A screen of crystals that contain selenium by band gap

Here the question is which of 10 crystals that contain selenium gives a band gap of 1.1 eV. A deviation of 0.1 eV is allowed. The band gap is calculated candidate by candidate, using HSEsol in VASP. These calculations used fixed structures. They had been relaxed earlier with LDA.

Each candidate comes with a known mean atomic mass. The values are listed here.

| candidate | mean atomic mass (u) |
|---|---|
| Na2H2SeO (Pm) | 23.83 |
| Cd2TeSe (P3m1) | 107.85 |
| MgHgSe2 (P-4m2) | 95.71 |
| Zn6TeSe5 (R3) | 76.23 |
| ZnGa2Se2S2 (Cmm2) | 60.98 |
| Cd4HgSeS4 (I-4m2) | 85.74 |
| ZnIn2Se2S2 (Cmm2) | 73.87 |
| Cd6TeSe5 (R3) | 99.74 |
| Hg2TeSe (P3m1) | 151.94 |
| NaNbSeS (P-6m2) | 56.73 |

Among crystals that contain selenium, a higher mean atomic mass mostly goes with a smaller band gap. Earlier results show this. We use it to pick the next candidate. First comes Zn6TeSe5. Its result is 2.4 eV. This lies above the target. A higher mean atomic mass should help. Cd6TeSe5 is taken next, with a mean atomic mass of 99.74 u. The result is 1.5 eV. Use a straight line through the two latest results. It suggests a mean atomic mass of about 110.19 u. The nearest candidate left is Cd2TeSe, at 107.85 u. It gives 1.0 eV. That is close enough to 1.1 eV. So this crystal is the answer. It took three runs.